Which of these 13 crystals that contain lithium has a longitudinal speed of sound of 2.78 km/s, within 0.10 km/s? We'll check them one by one, using PBE in GPAW. What we know going in is the mean atomic mass of every candidate:

| candidate | structure | mean atomic mass (u) |
|---|---|---|
| Li2InPb | Heusler | 84 |
| K2LiSb | Cmcm | 52 |
| Li4ZnCd3As4 | P-43m | 61 |
| Li2BrCl | P4/mmm | 32 |
| NaLi2AgS2 | P-4m2 | 35 |
| Li3Bi | P6_3/mmc | 57 |
| Li2Ag | P6/mmm | 41 |
| Li6MnCl8 | Fm-3m | 25 |
| LiMg | CsCl type | 16 |
| Li4BrCl3 | Pm-3m | 27 |
| LiBS2 | I-42d | 20 |
| CsLi3S2 | P-3m1 | 36 |
| Li2TlPb | Heusler | 106 |

Earlier results for crystals that contain lithium show a pattern. Those with a higher mean atomic mass mostly have a lower longitudinal speed of sound. We use that to pick the next candidate.

First candidate: NaLi2AgS2. Result: 4.52 km/s. Above target. Next is Li4ZnCd3As4, whose mean atomic mass is higher, at 61 u. We get 4.15 km/s. Too high. So next we want a higher mean atomic mass. That's Li2InPb, at 84 u. It gives 2.82 km/s. So this is the crystal we were looking for.